Here the task is to tune the biaxial strain in the plane normal to [111] until the volume per atom of Au (fcc) is 16.61 Å³, within 0.01 Å³. The runs are done with LDA in the unnamed plane-wave code. In this exercise, calculations are limited to -1.67, -0.83, -0.42, 0 and +0.42 %.

Our first run is at 0 %. The result is 16.58 Å³.
At this point the result is too low, and stretching a crystal usually gives it more volume. The search therefore continues with +0.42 %, which yields 16.62 Å³.
We are within the tolerance now, so the search stops here after two runs.